### Screening crystals of space group Cmcm for a target density of states near the Fermi level

One of 11 crystals of space group Cmcm is wanted whose density of states near the Fermi level is 0.291 states/eV per atom within 0.020 states/eV per atom. The density of states near the Fermi level comes from PBE+D3(BJ) runs in CP2K, one crystal per run.

Previous calculations provide the volume per atom for each candidate, shown in the table.

| candidate | volume per atom (Å³) |
|---|---|
| GaSb | 23.359 |
| CaAg | 26.013 |
| SrSi | 26.581 |
| CaGe | 24.116 |
| CaSi | 22.782 |
| LaTe3 | 31.701 |
| CaGa | 24.742 |
| AgO2 | 11.696 |
| SrCuO2 | 14.570 |
| AuO2 | 13.892 |
| CuO2 | 9.644 |

Among crystals of space group Cmcm, a larger volume per atom has mostly gone with a lower density of states near the Fermi level in earlier results, and the search uses this. First run: AgO2, giving 0.738 states/eV per atom. The value exceeds the target, so the next candidate has a larger volume per atom. CaAg, at 26.013 Å³, gives 0.568 states/eV per atom. Too high, so next comes a crystal with a larger volume per atom: LaTe3, at 31.701 Å³. It gives 0.280 states/eV per atom. This is the crystal that was looked for. Total: three runs.